Using VASP with r2SCAN+D3(BJ), 11 crystals that contain sulfur are screened one at a time for a maximum zone-centre phonon frequency without LO shift of 278.5 cm⁻¹, within 7.0 cm⁻¹.

Known values of the volume per atom, from earlier calculations, are as follows.

| candidate | volume per atom (Å³) |
|---|---|
| Ga3InS4 (P3m1) | 22.583 |
| SnS2 (P6_3/mmc) | 22.695 |
| WS2 (P6_3/mmc) | 17.963 |
| Mg2Ga2Te2S3 (P-3m1) | 23.722 |
| Mg2In2Te2S3 (P-3m1) | 26.005 |
| Bi4Te4SeS (P2/m) | 32.395 |
| In2SeS (P-3m1) | 28.014 |
| Mg2Al2Te2S3 (P-3m1) | 23.767 |
| In2SeS (R3m) | 27.899 |
| HfSnSe2S2 (P3m1) | 24.128 |
| Mo2TeSeS2 (P3m1) | 20.235 |

For crystals that contain sulfur, earlier results link a larger volume per atom to a lower maximum zone-centre phonon frequency without LO shift in most cases. The choice of candidates follows that trend.

Run 1: WS2, with 443.6 cm⁻¹.

Too high. Moving to a larger volume per atom, the next candidate is Mg2Al2Te2S3 (23.767 Å³), which gives 576.2 cm⁻¹.

The result for Mg2Al2Te2S3 moved away from the target, against the rule of thumb, so volume per atom is not all that counts. The search continues. Next, In2SeS (P-3m1), picked for its larger volume per atom of 28.014 Å³ because the last value was too high. It returns 281.6 cm⁻¹.

Since this crystal fits, the search stops after three runs.